The question is this. At which share of Zn replaced by Cd does the density of ZnTe (wurtzite) reach 5.581 g/cm³, within 0.010 g/cm³? Calculations with AM05 in SIESTA 5.4.2 will answer it. Calculations are available only at the following settings: 0, 16.7, 66.7, 83.3 and 100 %.

A first calculation at 100 % yields 5.718 g/cm³. The value from the first run is too high. That run used the outermost setting, so nothing lies further in that direction. We therefore turn to 66.7 %, and obtain 5.691 g/cm³. This moved toward the target but stopped short. A run further along, at 16.7 %, gives 5.575 g/cm³. With 5.575 g/cm³ at 16.7 %, the target is met. The search is finished after three runs.